Searching crystals that contain oxygen for a given minimum direct gap

Question: which of 16 crystals that contain oxygen has a minimum direct gap of 5.3 eV, within 0.2 eV? The minimum direct gap is calculated with TASK in VASP, one candidate at a time. The atomic positions and cells were relaxed with PBEsol before this step.

For each candidate the mean atomic mass is available in advance:

| candidate | structure | mean atomic mass (u) |
|---|---|---|
| CdO | wurtzite | 64.20 |
| SrTiO3 | R3c | 36.70 |
| ZnO | wurtzite | 40.69 |
| SrSnO3 | R-3c | 50.87 |
| TaVO5 | P-1 | 44.56 |
| KTlO | C2/m | 86.49 |
| PbO | rock salt | 111.60 |
| Mg2ZnO3 | I4/mmm | 27.00 |
| SrO | rock salt | 51.81 |
| MgCd5O6 | P31m | 56.86 |
| SrHfO3 | R-3c | 62.82 |
| ZnCd5O6 | P31m | 60.29 |
| BaNiO3 | P6_3mc | 48.80 |
| Mg2CdO3 | I4/mmm | 34.84 |
| BeO | rock salt | 12.51 |
| SrZrO3 | R3c | 45.37 |

The choice rests on earlier results for crystals that contain oxygen. In these, the minimum direct gap mostly falls as the mean atomic mass rises.

First candidate: KTlO, giving 3.2 eV.

Since the result is too low, the next candidate has a lower mean atomic mass. This is CdO, with 64.20 u. Its result: 1.0 eV.

With CdO the result got worse, not better. So the mean atomic mass is not the whole story. The search continues. Since the result is too low, the next candidate has a lower mean atomic mass. This is Mg2ZnO3, with 27.00 u. Its result: 5.3 eV.

The result is within the tolerance. The search ends with this crystal.